The question is which of 9 crystals that contain palladium has a volume per atom of 12.4 Å³, within 0.3 Å³. I calculated candidates one at a time using MACE-MPA-0 in MACE. I had the mean atomic mass for every candidate beforehand. Here it is:

| candidate | mean atomic mass (u) |
|---|---|
| Li3Pd (Cu3Au type) | 31.81 |
| Co3Ag5PdSn3 (P3m1) | 98.22 |
| Co3Pd (R-3m) | 70.80 |
| CuAg2AuPd2Sn2 (Pm) | 115.81 |
| AuPdSn4Bi4 (P222_1) | 161.41 |
| InCuAgPd3 (P3m1) | 100.92 |
| PdSb (rock salt) | 114.09 |
| Pd2Rh (C2/m) | 105.25 |
| FeNiPdPt (Pmm2) | 104.01 |

The choice follows a trend seen earlier among crystals that contain palladium, where a higher mean atomic mass mostly goes with a larger volume per atom.

1. The search starts at Co3Ag5PdSn3, whose volume per atom is 17.0 Å³.
2. Since the result is above the target, I picked Co3Pd, with a lower mean atomic mass of 70.80 u. Its result is 12.2 Å³.

That matches the target of 12.4 Å³ within the tolerance, so this crystal is the one, found after two runs.